**Locating the biaxial strain in the (0001) plane that yields a desired strain normal to the plane for GaN (wurtzite)**

Using UPET with PET-OMat-S+D3(BJ), we search for the biaxial strain in the (0001) plane that brings the strain normal to the plane of GaN (wurtzite) to 0.6 % within 0.1 %. Runs can be carried out only at -1.5, -0.75, +0.75 and +1.5 %, with no intermediate settings.

We start at +0.75 % and obtain -0.3 %. The value obtained so far is too low. It is known that a crystal that is stretched in a plane usually gets thinner across it, so the search moves to -0.75 % and obtains 0.3 %.

A linear estimate from the last two points places the target near -1.50 %. We run the closest setting, -1.5 %, and obtain 0.6 %. No further adjustment is required, as this result meets the tolerance.